For GaInSb2 (P3m1), we look for the biaxial strain in the (0001) plane that brings the mean nearest-neighbour distance to 2.7333 Å, within 0.0020 Å. Each setting is calculated with PBE, using VASP. Possible runs are restricted to the settings -3, -2, -1 and 0 %.

We start at 0 % and obtain 2.7449 Å. Current value: too high. Because stretching a crystal usually moves its atoms apart, the search moves toward -1 %. Result: 2.7340 Å. The result falls within the tolerance. No further runs are needed.